I looked for a crystal among 13 point defects in crystals that contain sulfur with a change in volume per atom of -1.81 % within 0.10 %, calculating one candidate at a time with PET-OMat-S+D3(BJ) in UPET 0.3.1.

For each candidate, the distance to the site's neighbours is known from previous calculations:

```
candidate  crystal structure                                                                defect  mean distance to neighbours (Å)
GaInS2                P6_3mc                                            Co-doped, cell of 32 atoms                            2.299
Sn2Se3S                P-3m1                                                              5.56% Cl                            2.802
GaIn3Se3S               P3m1  Br-doped, −1.5% biaxial strain in the (0001) plane, cell of 32 atoms                            2.689
Ga2SeS                  P3m1                                            Cd-doped, cell of 32 atoms                            2.537
MoSeS                 P6_3mc   P-doped, +1.5% biaxial strain in the (0001) plane, cell of 24 atoms                            2.439
LiCrS2                  C2/m                                            Ti-doped, cell of 32 atoms                            2.437
PtSnSe2S2               P3m1                                            Te-doped, cell of 24 atoms                            2.658
Li3PSeS3                  Cm                                            Br-doped, cell of 64 atoms                            2.550
BaAu2SnS4             C222_1                                             V-doped, cell of 32 atoms                            2.242
In4Se3S                 P3m1                                            Bi-doped, cell of 32 atoms                            2.877
Sn4SeS7                   Pm                                            Bi-doped, cell of 24 atoms                            2.736
SnSeS                   P3m1                                             P-doped, cell of 24 atoms                            2.615
Mo4SeS7                   Cm                                                              14.3% Cl                            2.483
```

The choice of candidates rests on earlier results for point defects in crystals that contain sulfur: those with a larger distance to the site's neighbours mostly have a larger change in volume per atom.

The search begins with P-doped MoSeS, whose change in volume per atom is -0.66 %.

That is too high, so the next candidate has a smaller distance to the site's neighbours: Co-doped GaInS2, at 2.299 Å. It gives -1.81 %.

So this crystal is the one that was wanted, and no further candidates need to be checked.